For GaCuO2 (R-3m), which share of Ga replaced by In gives a band gap of 1.0 eV, within 0.1 eV? Each run is an LDA calculation in Quantum ESPRESSO 7.5. The crystal structures were relaxed beforehand with a different method, PBEsol. Runs can be made only at 0, 33.3, 66.7 and 100 %. Settings in between cannot be run.

First run: 66.7 %, giving 0.5 eV. Too low. A single run cannot tell which way to go. The next run is at 33.3 %: 0.7 eV. Right direction, too short a step. So 0 % is next. Result: 1.0 eV. This lies within the tolerance. The search ends.